The task is to find the biaxial strain in the (001) plane that gives W4Mo3 (Fmmm) a volume per atom of 16.104 Å³ within 0.010 Å³. Each run is a PET-OMat-S calculation in UPET. Calculations can only be done at -0.5, 0, +0.5 and +1 %.

At 0 %, the first calculation gives 16.012 Å³. So far the value is too low. The next setting follows from the fact that stretching a crystal usually gives it more volume, which points to +0.5 %. Its result is 16.106 Å³. With this result inside the tolerance, the search is complete after two runs. Between the calculated points, 16.104 Å³ would be hit at about +0.489 %.